We calculate the density of 12 crystals that contain silicon one by one with r2SCAN in VASP 6.6.1 until one lands within 0.300 g/cm³ of 10.669 g/cm³. Each candidate's mean atomic mass is already known and appears below.

\begin{tabular}{lrr}
\hline
candidate & structure & mean atomic mass (u) \\
\hline
SiC & C2 & 20.0 \\
CoNi4Pt2RuSi8 & Cm & 63.1 \\
ZrTi3Si8 & Amm2 & 38.3 \\
SiGe2Sn & Pmm2 & 73.0 \\
GaCuSiSnO6 & R3 & 37.6 \\
SiGe3C2 & P3m1 & 45.0 \\
Cd2Si2Sb3As & C2 & 90.1 \\
Si2GeSb4 & P2\_1/m & 88.0 \\
Ta3SiC2 & P6\_3/mmc & 99.2 \\
CoWSi & half-Heusler & 90.3 \\
Ti2Co3PtSi2 & Pm & 65.5 \\
SiGeN2O & Cm & 28.9 \\
\hline
\end{tabular}

Earlier results for crystals that contain silicon show that a higher mean atomic mass mostly goes with a higher density. This guides the choice of the next candidate.

The search begins with ZrTi3Si8. Its density comes out at 4.277 g/cm³. Below target. Next comes CoWSi, with a higher mean atomic mass (90.3 u), and the result is 10.695 g/cm³. That result matches the target within the tolerance, and this crystal is the one the search looks for.